Using SIESTA with WC, the search determines the pressure at which the density of V2RuMo (Heusler) equals 9.14 g/cm³, within a tolerance of 0.01 g/cm³. Calculations are limited to a fixed set of settings, namely 0, 1.5, 3, 4.5 and 6 GPa.

The first run, at 0 GPa, gives 9.09 g/cm³. It is known that pressure raises the density. With the value so far too low, the workflow continues on the side this indicates and calculates 3 GPa, which yields 9.20 g/cm³. A linear estimate based on the last two runs gives about 1.4 GPa, and the run at the nearest available setting, 1.5 GPa, results in 9.14 g/cm³. This result lies within the tolerance around the target of 9.14 g/cm³, so the search stops here after three runs.